I am looking for a crystal among 14 crystals that contain selenium whose volume per atom is 26.940 Å³, give or take 0.200 Å³. Each candidate is calculated separately with PET-MAD-S 1.6 in UPET. The table below gives the known mean atomic mass of each candidate.

| candidate | mean atomic mass (u) |
|---|---|
| Cd2TeSe (P4/nmm) | 107.8 |
| HfSnSe4 (P4/mmm) | 102.2 |
| Al5AgSe8 (F-43m) | 62.5 |
| CdSnPbSe3 (I4mm) | 112.5 |
| MgZn3Se4 (P-43m) | 67.0 |
| Sc2Ge2Te3Se2 (Cm) | 86.2 |
| LaNbSe4 (P-4m2) | 91.3 |
| Ge7Se5S2 (Immm) | 69.1 |
| CdSnSeS (P4/mmm) | 85.5 |
| Sc2GaInSe6 (P-3m1) | 74.8 |
| Zn3Te2Se (C2/m) | 88.4 |
| Mg3Be2Se4S (I-4m2) | 43.9 |
| GeBi2Te2Se2 (R3m) | 129.1 |
| Sn5Se4S (Immm) | 94.1 |

My choice follows a trend from earlier results for crystals that contain selenium: a higher mean atomic mass mostly means a larger volume per atom.

1. First run: Cd2TeSe, giving 25.767 Å³.
2. The value lies below the target, which points to a higher mean atomic mass. The next candidate is CdSnPbSe3, with 112.5 u, and it yields 26.965 Å³.

That is within tolerance of the target, so this is the crystal the search was for.